A chosen band gap sought among crystals of three elements

Sought among 10 crystals of three elements: a band gap of 0.91 eV, within 0.20 eV. Candidates are calculated one at a time with vdW-DF-cx in Quantum ESPRESSO. Structures were relaxed beforehand with PBEsol.

Each candidate with its mean atomic mass, known beforehand:

| candidate | structure | mean atomic mass (u) |
|---|---|---|
| MgCd2S3 | P3m1 | 58 |
| AlAsO4 | P3_121 | 28 |
| AlGa5N6 | P3m1 | 38 |
| TaNbC2 | P4/mmm | 74 |
| CaMgS2 | R-3m | 32 |
| KAuF6 | R-3m | 44 |
| Al3InPd2 | Fmm2 | 68 |
| Li5BrCl4 | Immm | 26 |
| HfTiO4 | Pc | 48 |
| KAsF6 | R-3m | 29 |

The search is guided by earlier results for crystals of three elements: where the mean atomic mass is higher, the band gap is mostly smaller.

1. KAsF6 first. Its band gap comes out as 5.05 eV.
2. The result is too high, which points to a higher mean atomic mass. The next candidate is therefore Al3InPd2, with a mean atomic mass of 68 u, and it gives 0.00 eV.
3. A straight line through the last two results gives a mean atomic mass of about 61 u. The nearest candidate left, MgCd2S3 with 58 u, gives 1.50 eV.

Search ended without a match after three runs. The results so far and the search rule place the wanted mean atomic mass between 58 u and 68 u, but no untried candidate falls in that range. Closest result: MgCd2S3, with 1.50 eV.